This section searches 11 crystals of space group Pmn2_1 for one whose minimum direct gap is 3.294 eV, within 0.100 eV. Each candidate is calculated separately with PBE in Quantum ESPRESSO 7.5.

Values of mean nearest-neighbour distance from earlier calculations are available for all candidates and are given below.

```
candidate  mean nearest-neighbour distance (Å)
CdPbSe2                                   2.76
NaBiSeS                                   2.86
AlHO2                                     1.37
ZrTiO4                                    1.90
CdPbS2                                    2.63
In2SeS                                    2.61
Sc2HfPbO6                                 2.13
Al2PCl                                    2.26
CdPbTe2                                   2.95
Al2SeS                                    2.36
Ca2SeSO6                                  1.78
```

The choice was guided by a trend found in earlier results for crystals of space group Pmn2_1: where the mean nearest-neighbour distance is larger, the minimum direct gap is mostly smaller.

Starting with NaBiSeS, the calculated value is 0.979 eV. The result lies below the target, so Sc2HfPbO6, whose mean nearest-neighbour distance is smaller at 2.13 Å, is calculated next. It yields 3.183 eV. To raise the result, a candidate with a smaller mean nearest-neighbour distance is selected: ZrTiO4 (1.90 Å), giving 3.356 eV. ZrTiO4 meets the target with 3.356 eV, after three runs.